This search varies the pressure for HfN (rock salt). The target Fermi velocity is 11.250 ×10⁵ m/s, within 0.009 ×10⁵ m/s. Each run is a calculation with PBEsol in SIESTA 5.4.2. The available settings are 0, 1.5, 3 and 4.5 GPa. No other setting can be run.

At 0 GPa, the first run gives 11.223 ×10⁵ m/s. The value from the first run is too low. That run used an extreme setting, so only one direction is left. We take 3 GPa next. The result is 11.312 ×10⁵ m/s. Drawing a straight line through the last two results points to about 0.9 GPa. The next run is at 1.5 GPa, the nearest possible. It gives 11.268 ×10⁵ m/s. Between 0 GPa and 1.5 GPa there is no further setting. The target 11.250 ×10⁵ m/s lies between their results. Neither is within the tolerance. We report 1.5 GPa as the closest, with 11.268 ×10⁵ m/s. A straight line through the two results gives about 0.9 GPa.